The change in volume per atom of CoRuSi2 (P4mm) is to be brought to -1.551 %, within 0.200 %, by varying the pressure. Each run is a PET-MAD-S 1.6 calculation in UPET. Runs are possible only at the following settings: 3, 6, 9 and 12 GPa.

First run: 12 GPa, giving -5.077 %.
With the first run at the edge of the range already too low, the remaining candidates all lie on one side. The next is 6 GPa, with -2.722 %.
A straight line through the last two runs reaches the target at about 3.0 GPa. The nearest available setting is 3 GPa, which gives -1.412 %.
The target -1.551 % is met within the tolerance, and the search ends.